For Cs2CdPbCl6 (P4/mmm), where does the lattice parameter a hit 7.7818 Å, to within 0.0030 Å, as we vary the share of Cl replaced by Br? We find out with PET-OMat-S in UPET. Keep in mind, though, that runs are possible at 0, 33.3, 50, 83.3 and 100 % and nowhere in between.

First we try 83.3 %. That gives 8.1511 Å. That's above the target. Since one run can't tell us the direction, we add a run at 100 %, which gives 8.1716 Å. That went the wrong way, so we switch to the other side, at 50 %, and get 7.9536 Å.

From the last two runs, a straight line suggests about 11 %. So 0 % is next, being the nearest we have, and it comes out at 7.7747 Å. Now we know the target sits between 0 % and 50 %, so we try 33.3 %, which lies between them, and get 7.7819 Å. That is within the tolerance of the target, so the search stops here. Interpolated between the runs, the setting for exactly 7.7818 Å would be about 32.8 %.

To keep track of everything, the table below collects every run described above, in the order it was made.

```
share replaced (%)   a (Å)
83.3                8.1511
100                 8.1716
50                  7.9536
0                   7.7747
33.3                7.7819
```